Among 12 crystals with the cubic Laves structure, which one comes to a maximum zone-centre phonon frequency without LO shift of 395.55 cm⁻¹, within 7.00 cm⁻¹? To find out, PBEsol calculations are run in Quantum ESPRESSO, one crystal at a time.

Here are the mean nearest-neighbour distances of all candidates, taken from earlier calculations.

| candidate | mean nearest-neighbour distance (Å) |
|---|---|
| BaPd2 | 2.96 |
| ZrV2 | 2.71 |
| YAl2 | 2.92 |
| NaAu2 | 2.92 |
| TiCo2 | 2.45 |
| NaAg2 | 2.94 |
| SrAl2 | 3.06 |
| TaV2 | 2.63 |
| TaCo2 | 2.48 |
| SrRh2 | 2.85 |
| CaPd2 | 2.85 |
| SrPd2 | 2.91 |

Among crystals with the cubic Laves structure, a larger mean nearest-neighbour distance has mostly gone with a lower maximum zone-centre phonon frequency without LO shift in earlier results. The search uses this to pick candidates.

1. Candidate 1 is TaCo2. The calculation gives 378.58 cm⁻¹.
2. The result is too low. We move to a crystal with a smaller mean nearest-neighbour distance, TiCo2 (2.45 Å), which gives 394.87 cm⁻¹.

This crystal is the one that was looked for, so the search stops here.